At which pressure does the lattice parameter c of SrPbP (P-6m2) come to 3.97 Å, within 0.02 Å? This question is addressed by PET-OMat-S calculations performed with UPET. The settings considered here are limited to 0, 2, 4 and 6 GPa.

The first calculation, at 0 GPa, gives 4.31 Å.

The present value is too high. Because pressure usually shortens the lattice parameters, the appropriate next setting is 2 GPa, and this yields 4.19 Å.

The last two runs, joined by a straight line, indicate a setting of about 5.7 GPa. The nearest available choice is 6 GPa, returning 3.96 Å.

The result agrees with 3.97 Å to within the tolerance, so the search ends here, after three runs in total.